The problem is to find which of 13 crystals of space group P4/mmm has an elastic constant C33 of 244 GPa, within 10 GPa. The elastic constant C33 is calculated with BEEF-vdW in VASP, for one candidate at a time.

We begin from the values of volume per atom found in earlier calculations, which are given for each candidate in the table.

```
candidate,volume per atom (Å³)
TaPt,16.564
TaPd,16.566
NbAl,16.861
BaYSe2F,27.970
Y2Sc2O,21.894
TiAl,16.162
Ca6SiGeO2,21.404
Hf3Pd5,17.701
In2Rh,22.288
AlGaIr2,14.080
TaRh,16.048
Ti3Pd5,15.916
In2Co,20.241
```

For crystals of space group P4/mmm, earlier results indicate that the elastic constant C33 is mostly lower where the volume per atom is larger. The choice of candidate is guided accordingly. We begin with TaPt, for which the calculation gives 406 GPa. Since the value is too high, the next candidate should have a larger volume per atom. We choose In2Rh (22.288 Å³), which gives 173 GPa. Assuming a straight-line relation between the last two results, we arrive at a volume per atom of about 20.544 Å³. Taking In2Co, at 20.241 Å³ the nearest remaining, we find 182 GPa. The value lies below the target, which points to a crystal with a smaller volume per atom. For Hf3Pd5, with 17.701 Å³, the result is 239 GPa. The result matches the target of 244 GPa within the tolerance, so this is the crystal we were looking for.